The density of Al2In4As3P3 (Pmm2) is to be brought to 4.711 g/cm³, within 0.007 g/cm³. The required biaxial strain in the (001) plane is found by runs with PBEsol, done in GPAW. Calculations can be carried out at -3, -2, -1 and 0 %, and at no other settings.

First, 0 % is tried. It gives 4.629 g/cm³.

−2 % is chosen next. The reason is that the current value is too low and stretching a crystal usually lowers its density. The run at −2 % gives 4.716 g/cm³.

This lies within the tolerance of the target. The search is finished after two runs.

For exactly 4.711 g/cm³, about −1.89 % would be needed. This is found by interpolation between the runs.